For Zn3HgSe2S2 (Cm), the strain along [100] under uniaxial stress is sought at which the uniaxial stress equals 0.622 GPa to within 0.100 GPa. The runs use Stillinger-Weber in LAMMPS. Calculations can be done at -1.5, -0.75, +0.75 and +1.5 % and at no other setting.

Starting at +1.5 %, the result is 1.245 GPa. It is known that more stretching needs more tensile stress. With the current value too high, the search continues at -0.75 %, which yields -0.625 GPa.

By a linear estimate from the last two runs, the target lies at about +0.75 %. The next run is at +0.75 %, the nearest available setting, and gives 0.615 GPa. This agrees with 0.622 GPa to within the tolerance, and the search is complete.